Target pressure of ZrC (rock salt): scan in volume per atom

At which volume per atom does ZrC (rock salt) reach a pressure of -4.1 GPa, within 0.7 GPa? This is determined by calculations with r2SCAN+D4 in VASP. The permitted settings are 12.485, 12.981, 13.005 and 13.265 Å³. No other values can be requested.

The search starts at 13.005 Å³, which gives 0.1 GPa. 13.265 Å³ is chosen next. The value so far is too high, and a smaller volume means a higher pressure. The run with 13.265 Å³ gives -4.3 GPa. That lies within the tolerance, so no further runs are made.